Worked exercise: from a list of 8 crystals that contain nitrogen, identify one with a shear modulus of 108.29 GPa, give or take 4.00 GPa. The calculations use PET-MAD-S 1.6+D3(BJ) in UPET and are done one by one.

Earlier calculations have provided the formation energy for every candidate. These are collected in the following table.

```
candidate   structure  formation energy (eV/atom)
YSc2AlN4         P2/m                     -1.8694
YSc2AlN4          R3m                     -1.9445
YGaInN3            Cc                     -0.8719
YScN2            C2/m                     -2.1288
Al5AsN4           I-4                     -1.2216
Al5GaN6          P31m                     -1.5316
Al2InP2N         P3m1                     -0.3898
Sc2Al2GaN5       C2/m                     -1.5456
```

Earlier results for crystals that contain nitrogen show that those with a higher formation energy mostly have a lower shear modulus. We use this to guide the choice.

Take Al2InP2N first. Its calculated shear modulus is 39.04 GPa. To bring the value up, we move to Al5AsN4, whose formation energy of -1.2216 eV/atom is lower. Its result is 100.69 GPa. From a linear estimate, a formation energy of about -1.3241 eV/atom should hit the target. Of the remaining crystals, Al5GaN6 is closest at -1.5316 eV/atom, and its result is 124.69 GPa. The search closes without a result. Both the rule used to choose candidates and the values computed so far point to a formation energy in the interval from -1.5316 eV/atom to -1.2216 eV/atom, and no candidate left untested lies in it. Of the crystals examined, Al5AsN4 came closest, at 100.69 GPa.